An elastic constant C12 of 174.3 GPa, within 6.0 GPa, is the target for a search among 12 crystals that contain copper. The calculations use PET-OMAD-S in UPET 0.3.1, one candidate after another.

The formation energy of each candidate is known from earlier calculations and is listed below.

| candidate | structure | formation energy (eV/atom) |
|---|---|---|
| Cs2CuAsBr6 | P4/mmm | -1.06 |
| CuRe | P4/mmm | 0.36 |
| Sc2ZnCuSi4 | P-4m2 | -0.48 |
| Al2Cu5Rh | R-3m | -0.24 |
| Al2CuAgS4 | I-42m | -0.77 |
| La2Cu2SnPb | P-6m2 | -0.53 |
| KCuP | P6_3/mmc | -0.23 |
| Ti3Ta3Cu2Ru4 | P-3m1 | -0.33 |
| Ca2CdCuS4 | P4/mmm | -1.14 |
| CuAg2PS4 | I-4 | -0.24 |
| Cu2HgSiS4 | I-42m | -0.45 |
| GaCuRu | I4mm | -0.03 |

For crystals that contain copper, earlier results link a higher formation energy to a higher elastic constant C12 in most cases. The choice of the next candidate follows this trend.

Starting with Ca2CdCuS4, the result is 32.9 GPa. The value is too low. With a higher formation energy of -0.33 eV/atom, Ti3Ta3Cu2Ru4 is next and gives 163.0 GPa. To raise the result, a crystal with a higher formation energy is taken: Al2Cu5Rh (-0.24 eV/atom). Its result is 123.4 GPa. The result for Al2Cu5Rh moved away from the target, against the rule of thumb, so the formation energy is not all that counts. To raise the result, a crystal with a higher formation energy is taken: GaCuRu (-0.03 eV/atom). Its result is 175.3 GPa. This is the crystal that was looked for, and the search stops here.